Take ZrTiS4 (Cmmm). Which share of S replaced by Se gives it a volume per atom of 22.883 Å³, to within 0.200 Å³? We'll find out by running PBEsol in VASP. Runs are possible at 0, 25, 50, 75 and 100 %. That's the full list.

Let's begin at 0 %. We get 20.806 Å³. Too low at the extreme setting. So we can drop that end and look only the other way. 25 % is next. The result is 21.552 Å³. Put a straight line through those two points. The target sits at roughly 70 %. We run 75 %, the nearest setting, and get 23.018 Å³. That is close enough to 22.883 Å³. The search is done after three runs.